Among 14 crystals of space group I-4m2, the one with a shear modulus of 15.91 GPa, within 3.00 GPa, is sought. The shear modulus is calculated with SevenNet-l3i5+D3(BJ) in SevenNet 0.13.0 for one candidate at a time. Values of volume per atom from earlier calculations are given for each candidate in the following table.

```
candidate   volume per atom (Å³)
SiGeSn2O8                 11.264
Ti2SiGeO8                 10.233
Zn5TeSe2S2                22.435
LuNbSi2O8                 10.937
Mg7Se2S5                  23.276
ScTaO4                    13.336
NbInSiGeO8                11.282
Zr2SiGeO8                 11.588
ZrHfGe2O8                 11.836
HfSi2SnO8                 10.826
ZrHfSiGeO8                11.422
Mg2CdHg2S5                24.334
Hf2SiSnO8                 12.020
Hf2SiGeO8                 11.252
```

Candidates are selected using a trend found in earlier results for crystals of space group I-4m2: those with a larger volume per atom mostly have a lower shear modulus.

For Hf2SiSnO8, the first candidate, the calculated shear modulus is 68.80 GPa. This result is above the target, so a crystal with a larger volume per atom is taken next: Mg7Se2S5, whose volume per atom is 23.276 Å³. It gives 16.77 GPa. With this result inside the tolerance, the crystal is identified as the one sought, after two runs.